Using optB88-vdW in SIESTA 5.4.2, I look for the thickness of a film with (001) faces at which the minimum direct gap of ZrGeO4 (I4_1/a) equals 3.812 eV, within 0.006 eV. The crystal structures come from an earlier relaxation with PBEsol. You can choose among 5.3, 7.9, 10.5 and 13.2 Å, since these are the settings at which runs can be done.

Starting at 13.2 Å, I obtain 3.845 eV. Too high on the first run, at a setting that cannot be pushed further: so the remaining candidates all lie on one side. The next run uses 7.9 Å and gives 3.813 eV. Close enough: the search finishes here, after two runs in total.